**Finding the strain along [0001] under uniaxial stress that gives LuSc3Al2Ga2O12 (R3) a chosen density**

The task is to find the strain along [0001] under uniaxial stress at which LuSc3Al2Ga2O12 (R3) has a density of 5.327 g/cm³, within 0.006 g/cm³, using PBE in VASP 6.6.1. The choice is limited to -1.2, 0, +1.2 and +2.4 %, since runs are possible only there.

The first result, at 0 %, is 5.405 g/cm³. +2.4 % comes next and gives 5.324 g/cm³. It was chosen because the value so far is too high and stretching a crystal usually lowers its density. That is close enough to 5.327 g/cm³. The search needed two runs in all.